For Al5As3P2 (I-4m2), the strain along [100] under uniaxial stress is sought at which the mean nearest-neighbour distance comes to 2.425 Å, with a tolerance of 0.001 Å. Each run uses MACE-MPA-0 as implemented in MACE 0.3.16. The available runs are restricted to the settings -2, -1, 0, +1 and +2 %.

The search starts at 0 %, where the result is 2.422 Å.

The last value was too low. Because stretching a crystal usually moves its atoms apart, the search continued at +1 %, where the value is 2.425 Å. With this result the target of 2.425 Å is met within the tolerance, and the search ends.